The goal is a mean nearest-neighbour distance of 2.3140 Å for HfSnSO2 (P4/mmm), with a tolerance of 0.0020 Å. We vary the pressure and calculate each case with PBE in GPAW 26.7.0. Only a fixed set of settings can be run: 0, 2, 4 and 6 GPa.

A first calculation at 0 GPa gives 2.3364 Å. Here the result is too high. Since pressure usually brings the atoms closer together, we can tell where to look rather than guess. The next run uses 2 GPa, and it yields 2.3245 Å. A straight line through the last two runs reaches the target at about 3.8 GPa. The nearest available setting is 4 GPa, which gives 2.3134 Å. We are now within the tolerance, and the search is complete.

The runs described so far are gathered below. Each row is one run, listed in the order in which it was made.

| pressure (GPa) | mean nearest-neighbour distance (Å) |
|---|---|
| 0 | 2.3364 |
| 2 | 2.3245 |
| 4 | 2.3134 |